**Identifying a crystal with a set density of states near the Fermi level among crystals that contain copper**

One at a time, 9 crystals that contain copper are calculated with rSCAN in GPAW until one gives a density of states near the Fermi level of 0.782 states/eV per atom within 0.020 states/eV per atom.

For each candidate, the volume per atom from earlier calculations is shown below.

| candidate | structure | volume per atom (Å³) |
|---|---|---|
| Cu2Ge | antifluorite | 14.85 |
| Al2Cu | P-3m1 | 14.33 |
| TaCu2 | P6/mmm | 13.53 |
| Cd2Cu2AsP | P-6m2 | 17.71 |
| Cu2Ir | CdI2 type | 12.70 |
| CuO | rock salt | 9.26 |
| NiCu3 | I4/mmm | 11.14 |
| Mg2Cu2AsP | P-6m2 | 16.27 |
| Cu2Ru | CdI2 type | 12.41 |

For crystals that contain copper, earlier results show that a larger volume per atom mostly goes with a lower density of states near the Fermi level. This trend guides the choice of the next candidate.

Starting with Cd2Cu2AsP yields 0.255 states/eV per atom.

Next is Cu2Ru, whose volume per atom of 12.41 Å³ is smaller. Its result is 0.790 states/eV per atom.

With this, the crystal sought is found after two runs.